We search 11 films with (010) faces for an electron affinity of 3.9 eV, allowing a tolerance of 0.1 eV. Each candidate is treated individually with VASP at the PBEsol level.

The following table gives the band gap of the candidates, taken from previous calculations.

| candidate | crystal structure | film | band gap (eV) |
|---|---|---|---|
| Pb7Se2S5(010) | C2/m | 8.5 Å | 0.506 |
| KTlO(010) | C2/m | 5.4 Å | 0.783 |
| Si2Ge3Sn(010) | Cm | 4.0 Å, H-capped | 1.883 |
| Hg6Te5Se(010) | Cm | 13.7 Å | 0.217 |
| Ba2LaNbO6(010) | C2/m | 6.1 Å | 2.354 |
| SiGeN2O(010) | Cm | 4.5 Å | 0.776 |
| Al5SbAs2P2(010) | Imm2 | 8.1 Å | 0.553 |
| Al5InN6(010) | C2/m | 13.3 Å | 0.387 |
| Mg5ZnO6(010) | Cmmm | 12.7 Å | 2.391 |
| Zn5TeSe2S2(010) | Imm2 | 8.0 Å | 1.529 |
| BaGa2As2(010) | P2_1/c | 9.9 Å | 0.677 |

The choice of the next candidate is informed by earlier results for films with (010) faces, in which the electron affinity tends to be smaller where the band gap is larger.

The initial candidate, Mg5ZnO6(010), returns an electron affinity of 2.0 eV. The result being too low, the search proceeds to KTlO(010), whose band gap of 0.783 eV is smaller. It returns 2.5 eV. With the result too low, Hg6Te5Se(010) is selected for its smaller band gap (0.217 eV). Its calculated value is 4.6 eV. A straight line through the last two results places the target at a band gap of about 0.406 eV. Among the remaining candidates, Al5InN6(010) (0.387 eV) comes closest and gives 4.1 eV. Drawing a straight line through the last two points, the target corresponds to a band gap near 0.455 eV. Of those left, Pb7Se2S5(010) is closest at 0.506 eV, and its result is 3.9 eV. This crystal is therefore the one sought, and the search ends after five runs.